Among 11 crystals of space group P4/mmm, we seek one whose density is 5.926 g/cm³, to within 0.200 g/cm³. Runs in SIESTA with PBE give the density candidate by candidate.

Already known for each candidate is the mean atomic mass, listed here:

```
candidate  mean atomic mass (u)
NbIr                        143
ScH2F                        16
CuScO2                       35
Sr2NbRuO6                    47
BaNb2PbO6                    63
TiGaRu2                      80
YTiSO2                       40
HfNbCN                       74
Al5RhW2                      76
Ba2TiSnO6                    54
BaSrSb6                     119
```

Among crystals of space group P4/mmm, earlier results show that a higher mean atomic mass mostly goes with a higher density. This guides the choice.

We start with HfNbCN. Its density comes out as 10.594 g/cm³. That is too high, so the next candidate has a lower mean atomic mass: ScH2F, at 16 u. It gives 1.784 g/cm³. The linear estimate from the last two results is a mean atomic mass of about 43 u. The nearest remaining candidate is YTiSO2, at 40 u, which gives 4.551 g/cm³. From a straight line through the last two points, the target falls at a mean atomic mass of about 52 u. We take Ba2TiSnO6 (54 u), the nearest one left, and get 6.381 g/cm³. The last two results, joined by a straight line, call for a mean atomic mass near 51 u. Among the candidates left, Sr2NbRuO6 at 47 u comes nearest and gives 5.950 g/cm³. That is within the tolerance, so this crystal is the one sought. The search stops here.